Matching a target density within crystals of space group P-3m1 that contain ruthenium

We screened 10 crystals of space group P-3m1 that contain ruthenium for a density of 8.3 g/cm³, within 0.2 g/cm³, by calculating one candidate at a time with PBEsol in VASP. The previously known mean atomic mass of the candidates is tabulated below.

\begin{tabular}{lr}
\hline
candidate & mean atomic mass (u) \\
\hline
Sr3Zr2RuO9 & 46.02 \\
TiAl2Ru3 & 67.51 \\
ScTi2Ru3 & 73.98 \\
CoRu5 & 94.05 \\
Zr2AlRu3 & 85.44 \\
Sc3RhRu2 & 73.32 \\
ZrAl2Ru3 & 74.73 \\
HfAl2Ru3 & 89.28 \\
CoPtRuSi6 & 58.18 \\
NiRu2 & 86.94 \\
\hline
\end{tabular}

The selection relied on a trend observed earlier for crystals of space group P-3m1 that contain ruthenium: where the mean atomic mass was higher, the density was mostly higher as well.

The first candidate was Sr3Zr2RuO9, with a calculated density of 5.7 g/cm³. The value lay below the target, and the search moved to a higher mean atomic mass. The candidate TiAl2Ru3, with a mean atomic mass of 67.51 u, gave 8.3 g/cm³. This crystal was accordingly the one sought, and no further candidates were examined after two runs.